Using PBEsol in GPAW 26.7.0, I searched for the thickness of a film with (10-10) faces that gives GeSn2C (P6_3mc) a work function of 4.609 eV, within 0.010 eV. My calculations cover 6.8, 10.1, 13.5 and 16.9 Å and nothing else.

Starting at 6.8 Å, I get 4.404 eV. The first run uses the setting at one end of the range and gives a value that is too low. Only settings on one side remain, so 10.1 Å comes next. It gives 4.557 eV.

The last step helped but not enough, so I go on to 16.9 Å, which gives 4.634 eV. I next take 13.5 Å, between 10.1 Å and 16.9 Å, since the target lies between their results. This gives 4.607 eV. This falls within the tolerance, so I ended the search.